## Adjusting biaxial strain in its plane to reach a target film height in BiSbTe3 (single layer)

The aim is to find the biaxial strain in its plane at which the film height of BiSbTe3 (single layer) reaches 7.33 Å, within 0.02 Å, using LDA calculations in VASP. Runs are possible only at the following settings: 0, +1.5, +3 and +6 %.

At 0 %, the first result is 7.40 Å.

Starting from an end setting gave a result that is too high. The search therefore proceeds in the one direction left open, to +3 %, where the result is 7.17 Å.

From the last two runs, a straight line puts the target at about +0.9 %. Closest to that is +1.5 %, with a result of 7.29 Å.

The search ends without a setting that meets the tolerance. Results for the neighbouring settings 0 % and +1.5 % bracket 7.33 Å, yet both miss it. Closest is +1.5 %, with 7.29 Å, and linear interpolation places the target near +1.0 %.